**Locating the biaxial strain in the (001) plane that sets the density of Zn3CdO4 (Cm)**

The question was at which biaxial strain in the (001) plane the density of Zn3CdO4 (Cm) comes to 5.88 g/cm³, within 0.01 g/cm³. We answered it with PBEsol calculations in VASP 6.6.1. Only the settings 0, +1.2, +2.4 and +3.6 % can be computed.

The initial run at 0 % resulted in 6.01 g/cm³. So far the result is too high. It is known that stretching a crystal usually lowers its density. The search therefore moves to +1.2 %. There the value is 5.96 g/cm³. The last two runs define a straight line that meets the target at roughly +3.1 %. The nearest setting we could use was +3.6 %, and it gave 5.88 g/cm³. This meets the tolerance. In total, the search required three runs.